The strain along [110] under uniaxial stress at which TiO2 (I4_1/amd) reaches a target minimum optical phonon frequency

The question here is which strain along [110] under uniaxial stress sets the minimum optical phonon frequency of TiO2 (I4_1/amd) to 123.39 cm⁻¹, within 1.00 cm⁻¹, and we answer it with PBEsol calculations in Quantum ESPRESSO 7.5. Only the settings -2, -1, 0, +1 and +2 % are open to calculation.

The first run, at 0 %, gives 138.77 cm⁻¹. The value is too high. With only one run we cannot tell the direction, so we try -1 % as well and obtain 142.37 cm⁻¹. This moves away from the target, so the next run lies on the other side, at +1 %. It gives 131.93 cm⁻¹. A straight line through the last two runs reaches the target at about +2.6 %. The nearest available setting is +2 %, and it gives 123.97 cm⁻¹. The value falls within the tolerance, and the search concludes here.